# Finding the pressure that gives KMg4As2P (P4/mmm) a chosen density

Here we look for the pressure at which the density of KMg4As2P (P4/mmm) equals 2.76 g/cm³, within 0.02 g/cm³, based on r2SCAN calculations in VASP 6.6.1. Runs are available only at the following settings: 0, 1, 2, 3 and 4 GPa.

Starting at 0 GPa, the calculation gives 2.67 g/cm³. So far the result is too low. It is known that pressure raises the density, which points the search toward 2 GPa. That run gives 2.83 g/cm³. The last two runs, joined by a straight line, give an estimate of about 1.1 GPa. The next run therefore goes to 1 GPa, the nearest available setting, giving 2.76 g/cm³. That falls within the tolerance, which completes the search in three runs.

All runs from this section are collected below, in the order in which they were made.

```
pressure (GPa)  density (g/cm³)
0                          2.67
2                          2.83
1                          2.76
```